Tuning the density of states at the Fermi level of TiNi (P4/nmm) by biaxial strain in the (001) plane

At which biaxial strain in the (001) plane the density of states at the Fermi level of TiNi (P4/nmm) reaches 1.16 states/eV per atom, within 0.01 states/eV per atom, is determined below by a series of PBEsol calculations in FLEUR. The available runs are restricted to the settings 0, +1, +2 and +3 %.

The first run, at +3 %, gives 1.40 states/eV per atom. Because the initial run was made at the extreme setting and its value was too high, the search could continue in one direction only. At +2 % the value is 1.31 states/eV per atom.

A linear estimate from the last two runs places the target near +0.3 %. The closest setting available, 0 %, yields 1.16 states/eV per atom. This meets the target within the tolerance, and the search is concluded.